A search among crystals that contain oxygen for a crystal with a given minimum direct gap

Aim of this experiment: find, among 12 crystals that contain oxygen, one with a minimum direct gap of 6.57 eV (tolerance 0.20 eV). Method: GLLB-SC in GPAW 26.7.0, one candidate after the other. We took the crystal structures from an earlier relaxation with PBEsol.

The table below lists the mean atomic mass of each candidate, which is already known.

```
candidate   structure  mean atomic mass (u)
ZrHf2TiO8          Pm                 52.01
KNaTiO3          C2/c                 26.33
ScAuSn2O6        Pmm2                 57.53
CaTi2PbO6        P4mm                 43.90
ZrGe3O8          C222                 36.43
LiBO2           I-42d                 12.44
HfTiGe2O8          Pm                 41.63
ZnO            P6_3mc                 40.69
Si2As3PO14         P1                 26.79
ZrGeO4           C2/m                 37.98
MgO          wurtzite                 20.15
TaAlO4        P-42_1m                 45.32
```

Previous results for crystals that contain oxygen suggest a rule we can use here: a higher mean atomic mass mostly comes with a smaller minimum direct gap. We pick candidates accordingly.

We start with TaAlO4 and obtain a minimum direct gap of 6.17 eV. That is too low, so a crystal with a lower mean atomic mass is next: CaTi2PbO6, with a mean atomic mass of 43.90 u. It gives 4.43 eV. CaTi2PbO6 does not follow the rule of thumb: its result lies further from the target. This shows that the mean atomic mass is not all that matters. The search continues. We are below the target and go to a lower mean atomic mass: the calculation for ZrGeO4, with a mean atomic mass of 37.98 u, yields 6.62 eV. This value matches the target of 6.57 eV, so the crystal is the one sought, and we stop here.